### Finding the strain along [001] under uniaxial stress at which SnO2 (rutile) reaches a given minimum direct gap

Calculations with PBE0@PBE in GPAW 26.7.0 are used to find a strain along [001] under uniaxial stress for SnO2 (rutile). At that setting, the minimum direct gap should equal 3.513 eV within 0.010 eV. The geometries were not relaxed with the same method. They had been relaxed with PBEsol in advance. Runs are possible at -3, -2, -1 and 0 %, and at no other setting.

At 0 %, the starting point, the value is 3.435 eV.

The value from the first run is too low. That run used the outermost setting, so nothing lies further in that direction. We therefore turn to -1 %, and obtain 3.507 eV. The result is close enough to 3.513 eV. The search is complete after two runs.